### Using biaxial strain in the (010) plane to steer ZrCu (Cm) toward a chosen in-plane stress

This search concerns ZrCu (Cm): which biaxial strain in the (010) plane gives an in-plane stress of 3.5 GPa, within 0.4 GPa? Each run is a PET-OMAD-S calculation in UPET. Only the settings -3, -1.5, +1.5 and +3 % are available, so the search is limited to these values.

The search opens with a run at +1.5 %, which gives 1.9 GPa.

Our value is too low, and more stretching needs more tensile stress. The search therefore moves to +3 %, where we get 3.7 GPa.

The result matches the target within the tolerance, so we stop here.